A survey of crystals of 5 elements for a chosen mean nearest-neighbour distance

We seek, among 16 crystals of 5 elements, a crystal whose mean nearest-neighbour distance equals 1.91 Å to within 0.03 Å, calculating the mean nearest-neighbour distance of each candidate in turn with the unnamed plane-wave code using r2SCAN.

The mean atomic mass of every candidate is already known and is listed in the following table.

| candidate | mean atomic mass (u) |
|---|---|
| AlIn5Sb4AsN (Pm) | 98.1 |
| Al4Si2GeSnO14 (Cm) | 26.3 |
| SrCa2Ga3Ge3H3 (R3) | 49.8 |
| Al4Ga2SbAs3P2 (P1) | 54.7 |
| Sr3TaIn3Si2O14 (P321) | 46.5 |
| Cd3Hg3TeSe2S3 (P31m) | 110.1 |
| BaNaSnBiO6 (F-43m) | 58.4 |
| Hf2Ti2NbC4N (Imm2) | 60.8 |
| Al2Ga2SbAs2P (P2) | 62.0 |
| ZrTi2NbSi6Ge2 (C222) | 49.5 |
| Ti6WMoC2N2 (C2) | 51.6 |
| Al2GaInCu4O8 (C2/m) | 38.8 |
| ZnCu2SiSe2S2 (C2) | 55.3 |
| BaSrZrNbO6 (F-43m) | 50.5 |
| Sr2Ti2P2OF2 (I4/mmm) | 43.0 |
| Ba4I2BrClF4 (I4mm) | 82.9 |

The choice of candidates was guided by earlier results for crystals of 5 elements, in which a higher mean atomic mass is mostly accompanied by a larger mean nearest-neighbour distance.

Al4Ga2SbAs3P2 is taken as the first candidate and yields 2.42 Å. Too high a result leads next to Al4Si2GeSnO14, whose mean atomic mass of 26.3 u is lower, and the calculation gives 1.72 Å. A straight line through the last two points indicates a mean atomic mass of about 34.0 u, and Al2GaInCu4O8, whose mean atomic mass of 38.8 u is the nearest among the rest, returns 1.88 Å. This crystal is therefore the one that was sought, and the search ended there.